There are 16 crystals of three elements to choose from. We want one whose mean nearest-neighbour distance is 3.0948 Å, to within 0.0500 Å. The mean nearest-neighbour distance is calculated for each candidate in turn, with SevenNet at the SevenNet-l3i5 level. The table below gives the known mean atomic mass of each candidate.

| candidate | structure | mean atomic mass (u) |
|---|---|---|
| SrSnO3 | I4/mcm | 50.87 |
| GaIrO4 | I4_1md | 54.32 |
| Ba2BrN | R-3m | 92.14 |
| Zn2Al2O5 | P6_3/mmc | 29.41 |
| ScInN2 | P4/mmm | 46.95 |
| HfTa2Si6 | C222 | 78.77 |
| BiSbTe3 | Immm | 142.71 |
| SrLiSn | P6_3/mmc | 71.09 |
| SrRuO3 | Imma | 47.34 |
| TiMo2C3 | P-6m2 | 45.97 |
| Na2ZnO2 | P2_1/c | 28.67 |
| TaMoN | P4/nmm | 96.97 |
| Mg2Ge3O8 | P6_3mc | 30.35 |
| AlInAs2 | P-3m1 | 72.91 |
| AlBN2 | Pmn2_1 | 16.45 |
| CrCoTe2 | P-3m1 | 91.53 |

For crystals of three elements, earlier results link mean atomic mass and mean nearest-neighbour distance. A higher mean atomic mass usually means a larger mean nearest-neighbour distance. The choice follows that link.

Candidate 1 is SrRuO3. It gives 2.1092 Å. The value falls short. TaMoN has a higher mean atomic mass, namely 96.97 u. We calculate it and get 2.1986 Å. Since the value is too low, we look for a higher mean atomic mass. BiSbTe3 has 142.71 u. It gives 3.1096 Å. This crystal meets the target of 3.0948 Å within the tolerance. We stop here, after three runs.